The aim is to find the share of Cd replaced by Mg at which the volume per atom of CdO (rock salt) reaches 12.1 Å³, within 0.2 Å³. This is determined by calculations with PBEsol in SIESTA. Calculations are available only at the following settings: 0, 25, 50, 75 and 100 %.

A first calculation at 50 % gives 11.6 Å³.

The value is too low. One run does not indicate the direction, so a second run follows at 25 %, giving 12.4 Å³. The search ends without a match. The settings 25 % and 50 % are adjacent, and their results bracket the target of 12.1 Å³, yet both fall outside the tolerance. The closest result, 12.4 Å³, belongs to 25 %. A straight line between the two results meets the target at approximately 34 %.